Among 13 crystals that contain indium, one is to be found whose mean nearest-neighbour distance equals 2.56 Å within a tolerance of 0.03 Å. The candidates are calculated one after another, with PET-OMat-S+D3(BJ) in UPET 0.3.1.

Values of mean atomic mass, already available for all candidates, are listed here.

| candidate | mean atomic mass (u) |
|---|---|
| ScGa2InO6 (P3m1) | 39.5 |
| AlGa4InSe3S3 (Cm) | 62.8 |
| YScInN3 (P3m1) | 48.5 |
| InAlSb2 (R3m) | 96.3 |
| Y2InN3 (P-3m1) | 55.8 |
| CuInS2 (P-4m2) | 60.6 |
| Y2GaInO6 (P-6m2) | 45.8 |
| GaIn2Sb3 (Cc) | 110.8 |
| GaIn5Se4S2 (Cm) | 85.3 |
| AlInSe2 (Cm) | 74.9 |
| Sc4InN5 (I4/m) | 36.5 |
| NaIn2AgSe4 (Pc) | 84.5 |
| Cs2InAgBr3Cl3 (Fmm2) | 83.5 |

For crystals that contain indium, earlier results indicate that the mean nearest-neighbour distance is mostly larger where the mean atomic mass is higher. This trend is used in choosing the next candidate.

The search is begun with ScGa2InO6, for which 2.03 Å is obtained. As the result is too low, GaIn5Se4S2 is taken next, its mean atomic mass of 85.3 u being higher. The calculation gives 2.55 Å. This crystal is therefore the one sought, and the search is ended.